For InP (rock salt), the share of In replaced by Ga is sought at which the mean nearest-neighbour distance equals 2.75 Å to within 0.01 Å. The runs were made in VASP with r2SCAN. For this question, results can be obtained at 0, 25, 50, 75 and 100 % only.

A first run was made at 75 %, giving 2.61 Å. A second run at 25 % was needed, because the value was too low and one run alone gives no direction. It yielded 2.71 Å. Drawing a straight line through the last two results gives about 5 % for the target. At 0 %, the nearest setting available, 2.75 Å was found. This agrees with the target of 2.75 Å within the tolerance. The search is therefore completed, after three runs.